## Setting the volume per atom of Sn (I4_1/amd) by biaxial strain in the plane normal to [001]

Which biaxial strain in the plane normal to [001] gives Sn (I4_1/amd) a volume per atom of 27.6 Å³? A deviation of up to 0.1 Å³ is accepted. The volume per atom is calculated with r2SCAN in the unnamed code. Only -4.86, -1.82, -0.69, -0.45, 0, +0.64 and +1.04 % are open to calculation.

We start at +0.64 % and get 27.9 Å³. The result is too high, and stretching a crystal usually gives it more volume. So -0.69 % is the next setting. It yields 27.3 Å³. Assuming a straight line through the last two runs, the target falls at about -0.02 %. The nearest setting, 0 %, gives 27.6 Å³. At 0 % we have 27.6 Å³, close enough to 27.6 Å³. The search ends after three runs.